Adjusting the thickness of a film with (111) faces to bring TiZn3 (Cu3Au type) to a target work function

Aim: find the thickness of a film with (111) faces at which TiZn3 (Cu3Au type) has a work function of 4.229 eV (tolerance 0.020 eV). Method: optB86b-vdW, run in VASP. Structures were relaxed beforehand with PBEsol. Only 4.5, 8.9, 13.4 and 17.8 Å can be run, and nothing else is available.

Starting at 4.5 Å gives 4.528 eV. An end setting was used first and its value is too high. Only one side is left to search, and 8.9 Å comes next, with 4.225 eV. Inside the tolerance, so search finished. Total: two runs.